## Determination of the strain along [0001] under uniaxial stress that gives Au5Sn (R32) a specified volume per atom

This memo describes a search for the strain along [0001] under uniaxial stress at which Au5Sn (R32) has a volume per atom of 17.890 Å³, with a tolerance of 0.008 Å³. The calculations use PBEsol in the unnamed plane-wave code. Only the following settings can be evaluated: -0.75, 0, +0.75 and +1.5 %.

The first run, at 0 %, gives 17.875 Å³. At this stage the result is too low. It is known that stretching a crystal usually gives it more volume. The search therefore moves to +1.5 %, where the value is 17.963 Å³. As the runs at 0 % and +1.5 % bracket the target, +0.75 % is tried next. It gives 17.916 Å³. Although the results for 0 % and +0.75 % enclose the target of 17.890 Å³, neither lies within the tolerance, and no setting between them is available. The closest result is 17.875 Å³, obtained with 0 %. A linear estimate puts the required setting at about +0.27 %.

All runs discussed in the preceding text are summarized in the table below, in order of execution.

```
strain (%)  volume per atom (Å³)
0                         17.875
1.5                       17.963
0.75                      17.916
```